The aim is to find the pressure at which the lattice parameter c of HC2 (P2_1/c) reaches 14.784 Å, within 0.050 Å. This is determined from rVV10 calculations in VASP 6.6.1. No runs can be made at settings other than 0, 1, 2 and 3 GPa.

Starting at 0 GPa, the result is 15.749 Å. The next run uses 1 GPa and gives 15.393 Å. It was chosen because the value so far is too high and pressure usually shortens the lattice parameters. A linear estimate based on the last two runs gives roughly 2.7 GPa. The next run uses 3 GPa, nearest to that, and yields 14.791 Å. This is within the tolerance, and the search ends here.